Which of 10 crystals that contain oxygen has a density of 3.654 g/cm³, within 0.100 g/cm³? The density is calculated for one candidate at a time with AFQMC in the unnamed code.

The following table lists the known mean atomic mass of every candidate.

| candidate | mean atomic mass (u) |
|---|---|
| BeO (rock salt) | 12.5 |
| MgO (CsCl type) | 20.2 |
| CaGeO3 (cubic perovskite) | 32.1 |
| MgO (rock salt) | 20.2 |
| SrTiO3 (cubic perovskite) | 36.7 |
| Li2O (antifluorite) | 10.0 |
| BeO (zinc blende) | 12.5 |
| SrGeO3 (cubic perovskite) | 41.6 |
| SrSiO3 (cubic perovskite) | 32.7 |
| CaO (rock salt) | 28.0 |

Since earlier results for crystals that contain oxygen show a higher density mostly where the mean atomic mass is higher, the candidates are chosen with this in mind. For BeO (rock salt), the first candidate, the result is 3.488 g/cm³. For MgO (CsCl type), chosen for its higher mean atomic mass of 20.2 u after a result that was too low, the calculation gives 3.694 g/cm³. This is the crystal that was looked for, and the search ends here.